We screen 12 crystals of space group Cm for a band gap of 2.20 eV, within 0.20 eV, calculating one candidate after another with r2SCAN in GPAW 26.7.0. Earlier calculations give the mean nearest-neighbour distance of each candidate, listed below.

| candidate | mean nearest-neighbour distance (Å) |
|---|---|
| AlInAuAs3 | 2.4961 |
| Si7Ge3Pb2 | 2.4331 |
| Al2Co4Si3Ge | 2.2981 |
| CaMg2CdO4 | 2.0278 |
| ZnCd3Se2S2 | 2.4679 |
| Si3Ge | 2.3571 |
| ScAl3N4 | 1.9085 |
| Ti2Al3Cu | 2.6855 |
| ZrHfCN | 2.2927 |
| Al5Ga3As7P | 2.4375 |
| Si5Ge6Pb | 2.4224 |
| Sc2HfGeO7 | 1.8811 |

In crystals of space group Cm, earlier results link a larger mean nearest-neighbour distance mostly to a smaller band gap. This trend guides which candidate comes next.

First, AlInAuAs3 is calculated: 0.00 eV. Too low, so we move to a smaller mean nearest-neighbour distance: ZrHfCN, with 2.2927 Å, gives 0.00 eV. To raise the result, CaMg2CdO4 is chosen for its smaller mean nearest-neighbour distance of 2.0278 Å. It gives 2.30 eV. The result meets the target of 2.20 eV within tolerance, and the search ends with this crystal after three runs.